# Which of the films with (010) faces has the wanted minimum direct gap

The goal is a minimum direct gap of 2.99 eV, with a tolerance of 0.10 eV, among 13 films with (010) faces. We work through them one by one with PBEsol calculations in the unnamed code.

Earlier calculations give us the mean nearest-neighbour distance for each candidate. They are collected here:

\begin{tabular}{lrrr}
\hline
candidate & crystal structure & film & mean nearest-neighbour distance (Å) \\
\hline
SiGeO4(010) & Cmmm & 15.3 Å & 1.8010 \\
Ga2In2BiP3(010) & Cm & 8.2 Å & 2.4435 \\
CdSiN2(010) & Pna2\_1 & 13.3 Å & 1.8447 \\
TlAgSe(010) & Pnma & 6.9 Å & 2.7152 \\
SrTaNO2(010) & Pmc2\_1 & 11.5 Å & 2.0275 \\
NbVO5(010) & Cm & 3.7 Å & 1.7418 \\
SbPO4(010) & P2\_1/m & 7.3 Å & 1.6465 \\
CdBiBrO2(010) & P2\_1/m & 6.3 Å & 2.2225 \\
ZrO2(010) & Pca2\_1 & 15.2 Å & 2.0648 \\
Li3Al2GaO6(010) & C2/m & 12.8 Å & 1.9132 \\
ZnPbO2(010) & P2\_1/m & 5.5 Å & 1.9265 \\
ZrHfO4(010) & Pmmn & 7.2 Å & 2.0064 \\
Ga3InSbAs3(010) & Cm & 8.3 Å & 2.4901 \\
\hline
\end{tabular}

We can lean on what is known for films with (010) faces. There, those with a larger mean nearest-neighbour distance have mostly shown a smaller minimum direct gap, and this guides the choice.

Let's begin with Li3Al2GaO6(010). Its minimum direct gap is 3.49 eV. Too high. We go to a larger mean nearest-neighbour distance and take ZrO2(010), whose mean nearest-neighbour distance is 2.0648 Å. That gives 3.47 eV. The result is above the target, so we pick a crystal with a larger mean nearest-neighbour distance, namely Ga2In2BiP3(010) at 2.4435 Å, and get 1.03 eV. Fitting a straight line through the last two results gives a mean nearest-neighbour distance near 2.1393 Å. We pick CdBiBrO2(010), at 2.2225 Å, the nearest one left, and get 2.93 eV. That meets the target of 2.99 eV within the tolerance, so this crystal is the answer. The search took four runs.